Which of 11 crystals of four elements has a shear modulus of 74.63 GPa, within 6.00 GPa? The candidates were calculated one at a time with PET-OMat-S in UPET to answer this. The table below lists the mean nearest-neighbour distance of each candidate, as known from earlier calculations.

```json
[
  {"candidate": "Pd2PtIrSi4 (Pm)", "mean nearest-neighbour distance (Å)": 2.43},
  {"candidate": "Al6Co2NiIr3 (P-3m1)", "mean nearest-neighbour distance (Å)": 2.55},
  {"candidate": "CrMoTe2C2 (P2/m)", "mean nearest-neighbour distance (Å)": 2.18},
  {"candidate": "ZnCd4Te3S2 (R3m)", "mean nearest-neighbour distance (Å)": 2.66},
  {"candidate": "Hf2Ti2C3N (R-3m)", "mean nearest-neighbour distance (Å)": 2.22},
  {"candidate": "Mn2GaFeC (P4/mmm)", "mean nearest-neighbour distance (Å)": 2.05},
  {"candidate": "GaCoAgAu (P4mm)", "mean nearest-neighbour distance (Å)": 2.61},
  {"candidate": "Mg2ZnCdTe4 (Pm)", "mean nearest-neighbour distance (Å)": 2.76},
  {"candidate": "Sr2FeOsO6 (P4/mmm)", "mean nearest-neighbour distance (Å)": 2.13},
  {"candidate": "CoCuBC (Amm2)", "mean nearest-neighbour distance (Å)": 1.85},
  {"candidate": "HfNbWC3 (P3m1)", "mean nearest-neighbour distance (Å)": 2.23}
]
```

Since earlier results for crystals of four elements mostly pair a larger mean nearest-neighbour distance with a lower shear modulus, candidates were chosen with this in mind. HfNbWC3 is taken first, and its shear modulus comes to 176.16 GPa. Being too high, the result leads to ZnCd4Te3S2, a candidate with a larger mean nearest-neighbour distance of 2.66 Å. Its calculation gives 15.61 GPa. Drawing a straight line through the last two points gives a mean nearest-neighbour distance of roughly 2.50 Å for the target, and the nearest remaining candidate, Al6Co2NiIr3 (2.55 Å), yields 51.19 GPa. From a straight line through the last two results, the target should lie at a mean nearest-neighbour distance of about 2.48 Å. Among the remaining crystals, Pd2PtIrSi4, at 2.43 Å, is closest and gives 72.29 GPa. This crystal meets the target within the tolerance and ends the search.